## Selection from crystals of the Cu3Au type by Debye temperature

Using MACE 0.3.16 with MACE-MPA-0, the Debye temperature was computed candidate by candidate to find which of 11 crystals of the Cu3Au type comes to 514 K within 10 K. For reference, the table below lists the volume per atom of all candidates, taken from earlier calculations.

| candidate | volume per atom (Å³) |
|---|---|
| LuTl3 | 26.4 |
| LuGa3 | 18.6 |
| Ru3W | 14.6 |
| FeNi3 | 11.2 |
| Co3Ag | 12.6 |
| LuIn3 | 24.3 |
| AuRh3 | 15.0 |
| LuAl3 | 18.5 |
| NiCu3 | 11.7 |
| MnPt3 | 15.2 |
| Co3Mo | 11.5 |

The choice of candidates was guided by earlier results for crystals of the Cu3Au type, in which those with a larger volume per atom mostly show a lower Debye temperature.

The search opens with Ru3W, whose Debye temperature comes out at 489 K. Below target. Next is Co3Ag, chosen for its smaller volume per atom (12.6 Å³), with the result 400 K. With Co3Ag, the result departs from the target instead of approaching it, so the volume per atom cannot be the only factor. Since the value is below the target, the next choice is FeNi3, whose volume per atom is smaller at 11.2 Å³. The result is 514 K. For FeNi3, the value of 514 K agrees with 514 K within the tolerance.